Identifying a crystal with a specified surface energy among films that contain lead

This section reports on a search among 11 films that contain lead for one with a surface energy of 0.92 J/m², with a tolerance of 0.03 J/m². Each candidate is calculated in turn with PBE in GPAW. The mean nearest-neighbour distance of each candidate is known from earlier calculations and is listed below.

```json
[
  {"candidate": "Pd2PbAs2(100)", "crystal structure": "P4/nmm", "film": "8.8 Å", "mean nearest-neighbour distance (Å)": 2.63},
  {"candidate": "LiCuPb(11-20)", "crystal structure": "P6_3/mmc", "film": "9.3 Å", "mean nearest-neighbour distance (Å)": 2.75},
  {"candidate": "Na6PbO5(100)", "crystal structure": "I4mm", "film": "3.9 Å", "mean nearest-neighbour distance (Å)": 2.16},
  {"candidate": "CdPb2As2(100)", "crystal structure": "Cmc2_1", "film": "6.7 Å", "mean nearest-neighbour distance (Å)": 2.76},
  {"candidate": "Ge2SnPb(11-20)", "crystal structure": "P3m1", "film": "6.7 Å", "mean nearest-neighbour distance (Å)": 2.74},
  {"candidate": "K2PbPCl(100)", "crystal structure": "Cmmm", "film": "6.5 Å", "mean nearest-neighbour distance (Å)": 3.01},
  {"candidate": "GePb(110)", "crystal structure": "zinc blende", "film": "6.8 Å", "mean nearest-neighbour distance (Å)": 2.79},
  {"candidate": "CaPbB4C4(100)", "crystal structure": "I422", "film": "5.4 Å", "mean nearest-neighbour distance (Å)": 1.68},
  {"candidate": "Pb5Se4S(100)", "crystal structure": "Immm", "film": "4.4 Å", "mean nearest-neighbour distance (Å)": 2.82},
  {"candidate": "SnPbTeS(010)", "crystal structure": "Cm", "film": "6.6 Å", "mean nearest-neighbour distance (Å)": 2.74},
  {"candidate": "Pb2TeSe(11-20)", "crystal structure": "R-3m", "film": "6.8 Å", "mean nearest-neighbour distance (Å)": 3.07}
]
```

Earlier results for films that contain lead show that those with a larger mean nearest-neighbour distance mostly have a lower surface energy, and this guides the choice of candidates. The first candidate is Pd2PbAs2(100), whose surface energy comes out as 0.50 J/m². The last result is too low, so a crystal with a smaller mean nearest-neighbour distance was taken next: Na6PbO5(100), with a mean nearest-neighbour distance of 2.16 Å. It gave 0.93 J/m². As this agrees with the target of 0.92 J/m², the crystal in question is the one sought, found after two runs.